## Finding the share of S replaced by Se at which Sc4S3O3 (R32) reaches a target band gap

At what share of S replaced by Se does Sc4S3O3 (R32) reach a band gap of 1.4 eV, within 0.1 eV? Calculations with PBE in VASP can answer that, as follows. Only the following settings can be run: 0, 33.3, 66.7 and 100 %.

A first run at 100 % comes out at 0.6 eV. The first run used a setting at one end of the range, and its value came out too low. That leaves only the settings on one side, so the next run uses 66.7 %. It gives 0.8 eV. That moved in the right direction but not far enough. Going further, to 33.3 %, gives 1.1 eV. The result moved toward the target but did not reach it. A run further along, at 0 %, gives 1.4 eV. That is within tolerance of the target, so the search stops here.

Here are all the runs described above, in the order they were made:

```
share replaced (%)  band gap (eV)
100                           0.6
66.7                          0.8
33.3                          1.1
0                             1.4
```